The aim is to find a crystal among 8 films that contain antimony whose ionisation energy is 5.17 eV, accurate to 0.02 eV. Candidates are run one at a time with r2SCAN+rVV10 in VASP. For the structures, we used geometries relaxed with r2SCAN.

Earlier calculations give the following band gaps for the candidates.

```json
[
  {"candidate": "CaZrNi2Sb2(11-20)", "crystal structure": "R3m", "film": "8.7 Å", "band gap (eV)": 0.2},
  {"candidate": "Al3BiSbAs(11-20)", "crystal structure": "P3m1", "film": "8.6 Å", "band gap (eV)": 1.0},
  {"candidate": "Al2SbAs(11-20)", "crystal structure": "R3m", "film": "4.2 Å", "band gap (eV)": 2.0},
  {"candidate": "Ga2SbAs(11-20)", "crystal structure": "P3m1", "film": "8.3 Å", "band gap (eV)": 1.3},
  {"candidate": "In2SbP(11-20)", "crystal structure": "P3m1", "film": "8.9 Å", "band gap (eV)": 1.3},
  {"candidate": "Ge2Sb2Te5(010)", "crystal structure": "Cm", "film": "12.0 Å", "band gap (eV)": 0.6},
  {"candidate": "AlBSb2(11-20)", "crystal structure": "R3m", "film": "8.0 Å", "band gap (eV)": 0.6},
  {"candidate": "Ga2InSb3(100)", "crystal structure": "I-4m2", "film": "8.8 Å", "band gap (eV)": 0.7}
]
```

Among films that contain antimony, a larger band gap has mostly gone with a higher ionisation energy in earlier results. We use this to choose the next candidate. For Ge2Sb2Te5(010), the first candidate, the calculated ionisation energy is 4.66 eV. The result is too low. Choosing a larger band gap, we take Al3BiSbAs(11-20), whose band gap is 1.0 eV, and get 4.99 eV. Too low, then, so we look for a larger band gap and pick Ga2SbAs(11-20) (1.3 eV). The result is 5.18 eV. That makes this the crystal we were after, and the search is complete.